This section searches 11 crystals that contain indium for a mean nearest-neighbour distance of 2.4163 Å, within 0.0500 Å. Each candidate is calculated in turn with PBE in Quantum ESPRESSO. The following table gives the mean atomic mass of each candidate, known beforehand.

\begin{tabular}{lr}
\hline
candidate & mean atomic mass (u) \\
\hline
YSc2In2N5 (I4mm) & 47.8 \\
Sc3GaIn2N6 (R3) & 43.2 \\
LuInO3 (C2/m) & 67.6 \\
InAlN2 (P3m1) & 42.5 \\
La3ScIn2 (P-3m1) & 115.2 \\
ScAl2InO6 (R3) & 31.0 \\
In2BAs3 (P3m1) & 77.5 \\
AlIn3 (P-6m2) & 92.9 \\
InTe (NiAs type) & 121.2 \\
Sc2Ga2InN5 (R-3m) & 41.4 \\
In2Pd3 (R-3m) & 109.8 \\
\hline
\end{tabular}

Among crystals that contain indium, a higher mean atomic mass mostly goes with a larger mean nearest-neighbour distance. The search uses this to pick candidates. The first candidate is ScAl2InO6. Its mean nearest-neighbour distance comes out as 1.9397 Å. Too low a value calls for a higher mean atomic mass. The next candidate is LuInO3, at 67.6 u. The result is 2.1254 Å. The target is higher than this. A higher mean atomic mass is needed. AlIn3, with 92.9 u, yields 3.1383 Å. A linear estimate from the last two results gives a mean atomic mass of about 74.9 u. The closest remaining candidate is In2BAs3, with 77.5 u. Its result is 2.3875 Å. The tolerance is met. The search ends after four runs.